The aim is to find, among 8 crystals of space group I4/mcm that contain oxygen, a crystal with a density of 5.2 g/cm³ within 0.1 g/cm³. Candidates are calculated one after another with CHGNet 0.3.0 in the chgnet package.

For every candidate, the mean atomic mass is known in advance and given below.

| candidate | mean atomic mass (u) |
|---|---|
| PbTiO3 | 61 |
| SrTiO3 | 37 |
| SrRuO3 | 47 |
| PbZrO3 | 69 |
| CaTiO3 | 27 |
| RuPbO3 | 71 |
| EuTiO3 | 50 |
| MgZrO3 | 33 |

Earlier results for crystals of space group I4/mcm that contain oxygen show that those with a higher mean atomic mass mostly have a higher density. This guides the choice of candidates. First in line is RuPbO3, with a calculated value of 9.4 g/cm³. The result lies above the target. The next candidate therefore has a lower mean atomic mass: SrTiO3, at 37 u, which gives 5.0 g/cm³. This is too low, so a crystal with a higher mean atomic mass is tried next: EuTiO3, whose mean atomic mass is 50 u. It gives 6.8 g/cm³. Too high. A lower mean atomic mass should help, so SrRuO3 (47 u) comes next and yields 6.3 g/cm³. The search ends here without a match. From the results so far and the rule that guided the search, the wanted crystal should have a mean atomic mass between 37 u and 47 u, but none of the untried candidates falls in that range. The closest result came from SrTiO3, at 5.0 g/cm³.